The task: find one of 8 crystals of four elements whose minimum optical phonon frequency is 93.6 cm⁻¹, within 4.0 cm⁻¹. We calculate candidates one by one with PET-OMat-S in UPET 0.3.1. Earlier work gives us the bulk modulus for all candidates. The table collects them.

```
candidate    structure  bulk modulus (GPa)
CuAgPdSn          Pmmm              108.90
ZrSi5SnC5           P3              156.15
Al2Ni4BiSb          Pm              114.76
TiTaRu2Si4        P2/m              174.29
Mg8Te2Se3S3       P3m1               43.33
MgCd3Co2O6        P31m              103.15
Zr2VCN2           Immm              226.81
Al4CoNi2Ru        Pmmm              170.57
```

We draw on earlier results for crystals of four elements. In these, a higher bulk modulus mostly means a higher minimum optical phonon frequency. That steers the choice.

Candidate one is MgCd3Co2O6. The calculation gives 75.3 cm⁻¹.

The value falls short. We choose CuAgPdSn, whose bulk modulus of 108.90 GPa is higher. The calculation yields 46.4 cm⁻¹.

CuAgPdSn breaks the rule of thumb. Its result moves away from the target. The bulk modulus alone does not decide. We continue. We need a higher value, so we move to a higher bulk modulus. ZrSi5SnC5 has 156.15 GPa and gives 139.8 cm⁻¹.

The linear estimate gives a bulk modulus of about 132.78 GPa. Of the crystals left, Al2Ni4BiSb lies nearest, at 114.76 GPa. We get 96.2 cm⁻¹.

This is the crystal we are looking for, so the search ends.